# The mean nearest-neighbour distance of Li3Sb (Fm-3m) as a function of biaxial strain in the (001) plane

Using r2SCAN in VASP, I searched for the biaxial strain in the (001) plane that brings the mean nearest-neighbour distance of Li3Sb (Fm-3m) to 2.826 Å, within 0.001 Å. The settings are limited to -1.6, -0.8, 0, +0.8 and +1.6 %, so any run has to use one of them.

I began with a run at 0 % and got 2.828 Å. The value so far is too high. Since stretching a crystal usually moves its atoms apart, I moved to −0.8 %, which gave 2.822 Å. No setting met the tolerance. The target of 2.826 Å lies between the results for −0.8 % and 0 %, which are neighbouring settings, but neither result is close enough. The closer of the two is 0 %, at 2.828 Å. A straight line between the two results reaches the target at about −0.27 %.